For Li2O (antifluorite), the strain along [111] under uniaxial stress that gives a minimum direct gap of 5.09 eV, within 0.02 eV, is sought with LDA calculations in Elk. Before these calculations, each structure was relaxed with PBEsol. Available settings for runs: 0, +1.5, +3 and +4.5 %, and none in between.

At 0 %, the result is 5.41 eV. The first run used the extreme setting and gave a value that is too high, so only settings on one side remain. The next is +3 %, which gives 5.22 eV. A linear estimate from the last two runs puts the target near +5.1 %. The closest setting, +4.5 %, yields 5.10 eV. This is within tolerance of the target, 5.09 eV, and the search ends after three runs.